For SnS2 (CdI2 type), we search for the number of layers that gives an ionisation energy of 6.918 eV, within 0.010 eV, using r2SCAN as implemented in the unnamed plane-wave code. Before these calculations, the crystal structures are relaxed with rVV10. We compute this quantity only at 1, 2, 3 and 4 layers.

At 3 layers, the calculation yields 6.984 eV.

A second run at 1 layer gives 7.155 eV. It is needed because the first value is too high and one run does not show which way to move.

We reverse direction and run at 4 layers, because the last step led away from the target, and obtain 6.924 eV.

This run satisfies the tolerance and completes the search.